This section searches 14 films with (100) faces for a work function of 6.1 eV within 0.1 eV, calculating one candidate after another with r2SCAN+rVV10 in the unnamed code.

Values of mean nearest-neighbour distance for the candidates, from earlier calculations:

```
candidate         crystal structure                    film  mean nearest-neighbour distance (Å)
Ru3W3S2O10(100)                   –  10 Å, S at the surface                                1.969
NiGe(100)                      Pnma                  10.6 Å                                2.337
YRh2Ge2(100)                 I4/mmm                   8.2 Å                                2.530
BaSrCa2Sb2O(100)               I4mm                  12.0 Å                                2.759
Cu3SbTe4(100)                 I-42m                  15.1 Å                                2.553
PbSe2(100)                   I4/mcm                   9.6 Å                                2.610
Al6Co(100)                        –  9 Å, Al at the surface                                2.448
Ti2In5(100)                  P4/mbm                  14.9 Å                                2.912
Ti2BC(100)                   P2_1/m                  13.1 Å                                2.011
Al5CoRu(100)                      –  9 Å, Ru at the surface                                2.461
Hf2TaSi2(100)                P4/mbm                  16.9 Å                                2.569
CoNi2Si6(100)                  Immm                   3.8 Å                                2.279
IrO2(100)                    rutile                   9.1 Å                                1.943
Sr2Ca2BiSbO(100)               I4mm                   7.1 Å                                2.734
```

The choice is guided by earlier results for films with (100) faces, in which a larger mean nearest-neighbour distance was mostly accompanied by a smaller work function.

Starting with Cu3SbTe4(100), the calculated work function is 5.1 eV. The result falls short of the target. The next candidate has a smaller mean nearest-neighbour distance: CoNi2Si6(100) (2.279 Å), giving 4.7 eV. The result for CoNi2Si6(100) moved away from the target, contrary to the rule of thumb, so the mean nearest-neighbour distance does not determine the outcome alone. The search continues. Since the value lies below the target, IrO2(100) is chosen for its smaller mean nearest-neighbour distance of 1.943 Å. It yields 6.1 eV. With this result the crystal matches the target of 6.1 eV within the tolerance, and the search stops.